Question: which of 9 crystals with the zinc-blende structure reaches a cohesive energy of 3.12 eV/atom, within 0.08 eV/atom? Candidates are taken one by one and calculated with RPA@HF in VASP. Structural relaxation was done first, with r2SCAN, and the calculations here were run on the resulting structures. The table below gives the known mean atomic mass of each candidate.

```
candidate  mean atomic mass (u)
BAs                          43
GaAs                         72
AlSb                         74
AlAs                         51
CaSe                         60
InP                          73
BP                           21
AlP                          29
AlN                          20
```

Among crystals with the zinc-blende structure, a higher mean atomic mass has mostly gone with a lower cohesive energy in earlier results. The search uses this to pick candidates. The first candidate is AlAs, with a cohesive energy of 3.54 eV/atom. The result is too high. We move to a crystal with a higher mean atomic mass, CaSe (60 u), which gives 4.01 eV/atom. The calculation for CaSe moved away from the target. The mean atomic mass does not decide everything, and the search continues from here. Since the value lies above the target, we take AlSb, whose mean atomic mass is higher at 74 u. Its result is 3.11 eV/atom. Since this lies within the tolerance, the search ends with this crystal.